# Which of the crystals that contain tantalum has the wanted volume per atom

Here's a search through 10 crystals that contain tantalum for a volume per atom of 12.494 Å³ (tolerance 0.200 Å³). Each volume per atom is a PBE calculation in SIESTA, done one candidate at a time.

Here are the candidates with their known mean atomic mass:

```
candidate,structure,mean atomic mass (u)
LuTaO4,P2/c,70.0
Ta2Pb2O7,Fd-3m,80.8
TaAgW2,Cmm2,164.1
TaNbB2O8,I-4m2,35.3
Ti2TaVSi4,Pmm2,55.0
TaMo7,C2/m,106.6
Ta3Ni,Cu3Au type,150.4
TaW3O8,Cmmm,71.7
TiTaAlC,R3m,67.0
YTaO4,P2/c,55.6
```

For crystals that contain tantalum, earlier results suggest that those with a higher mean atomic mass mostly have a larger volume per atom too. That helps narrow down which candidate to try.

I started with TiTaAlC, which gives 14.392 Å³. That's too high, so next is a crystal with a lower mean atomic mass: TaNbB2O8, at 35.3 u. It gives 9.074 Å³. From the last two results, a linear estimate gives a mean atomic mass of about 55.7 u. Of the remaining crystals, YTaO4 is nearest with 55.6 u. Its result is 12.546 Å³. This one meets the target of 12.494 Å³, so the search ends here after three runs.